This section determines the biaxial strain in the (0001) plane that gives Zr3Ti2Pb5O15 (R3m) a minimum direct gap of 2.65 eV, within 0.01 eV, from PBE calculations in Quantum ESPRESSO. The available settings are limited to -2.4, -1.2, 0, +1.2 and +2.4 %.

We start at 0 % and obtain 2.74 eV.

The result lies above the target, so we probe -2.4 % to see which way the value moves. This run gives 2.80 eV.

The last two runs define a straight line that meets the target at about +3.6 %. We therefore calculate at +2.4 %, the nearest option, which gives 2.65 eV.

The search therefore ends after three runs, since the result falls within the tolerance.

The table that follows gives each run described above, in chronological order.

```
strain (%)  minimum direct gap (eV)
0                              2.74
-2.4                           2.80
2.4                            2.65
```